Ti2Ag (I4/mmm): finding the biaxial strain in the (001) plane for a given basal-plane Drude plasma energy

Which biaxial strain in the (001) plane gives Ti2Ag (I4/mmm) a basal-plane Drude plasma energy of 3.51 eV, within 0.02 eV? Runs with r2SCAN in the unnamed plane-wave code settle this. The available settings are -1.5, 0, +1.5 and +3 %. Runs cannot be performed anywhere else.

We start at 0 % and obtain 3.67 eV. The result is too high. To find the direction a second run is needed: at +1.5 % it gives 3.59 eV. Linearly, the target would lie at about +3.0 %. The closest setting available is +3 %. It gives 3.51 eV. This is within the tolerance of the target, so the search ends here.

The runs described above are collected in the following table, in the order they were performed.

\begin{tabular}{lr}
\hline
strain (\%) & basal-plane Drude plasma energy (eV) \\
\hline
0 & 3.67 \\
1.5 & 3.59 \\
3 & 3.51 \\
\hline
\end{tabular}